For 8 crystals that contain lithium, the band gap is computed one by one with MS-PBEl using VASP 6.6.1, until a value of 4.835 eV within 0.100 eV is found. For each candidate, the volume per atom from earlier calculations is given in the table below.

```
candidate           volume per atom (Å³)
Li3Al2GaO6 (Cm)                     10.5
Li3AlGa2O6 (P-31m)                   9.0
BaCaLi2Bi2 (P-3m1)                  29.9
BaSrLi2Bi2 (P-3m1)                  31.9
LiAlO2 (R3m)                        10.4
LiYO2 (P6_3/mmc)                    15.2
Sr2LiAuO4 (P4/mmm)                  14.4
LiGaSe2 (I-42d)                     24.1
```

For crystals that contain lithium, a smaller band gap has mostly been found together with a larger volume per atom in earlier results, and candidates are chosen on this basis.

A first calculation is made for BaCaLi2Bi2, giving 0.346 eV.

As the value lies below the target, Li3AlGa2O6 is selected, having a smaller volume per atom of 9.0 Å³. It gives 4.766 eV.

The crystal sought is Li3AlGa2O6, with a value of 4.766 eV.